Among 12 films that contain lutetium, we look for one whose minimum direct gap equals 2.828 eV to within 0.100 eV. The minimum direct gap is calculated with PBE in VASP, one candidate after another. From earlier calculations we already know the mean nearest-neighbour distance of each candidate, as listed in the following table.

```
candidate            crystal structure                   film  mean nearest-neighbour distance (Å)
LuYV2O8(100)                     I-4m2                  7.1 Å                                 1.80
LuY2Ni3Sb3(11-20)                 P3m1                  4.5 Å                                 2.54
LuSc2N3(010)                      Immm                  4.6 Å                                 2.17
Lu2Sc2BiSb2P(11-20)                  –  9 Å, P at the surface                                 2.74
RbLuSe2(11-20)                    R-3m                  4.2 Å                                 2.90
Lu2O3(0001)                      P-3m1                  5.8 Å                                 2.23
CsRbLu2Se4(010)                   C2/m                  4.2 Å                                 2.93
LuInO3(100)                       C2/m                  5.8 Å                                 2.15
LaLuS3(100)                     P2_1/m                 20.6 Å                                 2.71
La3LuO6(11-20)                    P3m1                  5.8 Å                                 2.21
Lu2Si2O7(110)                     C2/m                 15.9 Å                                 1.74
LuTiClO3(100)                     C2/m                  9.5 Å                                 2.04
```

Since earlier results for films that contain lutetium mostly pair a larger mean nearest-neighbour distance with a smaller minimum direct gap, we can use the mean nearest-neighbour distance to steer the search among these candidates.

The search opens with LuY2Ni3Sb3(11-20), whose calculated minimum direct gap is 0.319 eV.

Since the value is too low, the search turns to a smaller mean nearest-neighbour distance, choosing Lu2Si2O7(110) (1.74 Å). It gives 4.191 eV.

A linear estimate from the last two results places the target near a mean nearest-neighbour distance of 2.02 Å. Among those left, LuTiClO3(100) comes closest with 2.04 Å, and the calculation gives 2.566 eV.

To raise the result, a candidate with a smaller mean nearest-neighbour distance is selected: LuYV2O8(100) (1.80 Å), giving 3.147 eV.

At this point the search can go no further. The rule we have followed, together with what the calculations have shown, puts the mean nearest-neighbour distance of the wanted crystal somewhere between 1.80 Å and 2.04 Å, yet none of the remaining candidates lies there. Of everything computed in the four runs, the value for LuTiClO3(100) came closest, at 2.566 eV.